Locating a crystal with a specified minimum direct gap among crystals that contain silicon

Among 10 crystals that contain silicon, a crystal with a minimum direct gap of 4.0 eV, within 0.2 eV, was sought. Candidates were calculated one after another with vdW-DF-cx in VASP. Relaxation of the crystal structures had been carried out beforehand with PBE. The mean atomic mass of each candidate was already known and is listed in the following table.

| candidate | structure | mean atomic mass (u) |
|---|---|---|
| Si9Ge | I-4m2 | 32.5 |
| SiO2 | P4_12_12 | 20.0 |
| Si3Ge5 | P-43m | 55.9 |
| Si3Ge5 | P3m1 | 55.9 |
| Si2Ge | Cm | 42.9 |
| Mg2SiGeO6 | R3 | 24.5 |
| Si5Ge6Sn | Cm | 57.9 |
| SiGeO4 | C222_1 | 27.5 |
| Si9Sn | I-4m2 | 37.1 |
| HfSiC2 | P6_3mc | 57.6 |

Earlier results for crystals that contain silicon showed that those with a higher mean atomic mass mostly had a smaller minimum direct gap, and this guided the choice of candidates.

Starting with SiO2, the minimum direct gap was found to be 5.5 eV. The result was too high. A candidate with a higher mean atomic mass was therefore chosen, Si9Ge at 32.5 u, and it gave 0.5 eV. From the last two results, a straight line suggested a mean atomic mass of about 23.8 u. Among those left, Mg2SiGeO6 was nearest at 24.5 u, and its result was 4.6 eV. The last two results, joined by a straight line, pointed to a mean atomic mass of about 25.7 u. The nearest remaining candidate, SiGeO4 with 27.5 u, gave 4.1 eV. This was the crystal that had been sought, and the search ended there.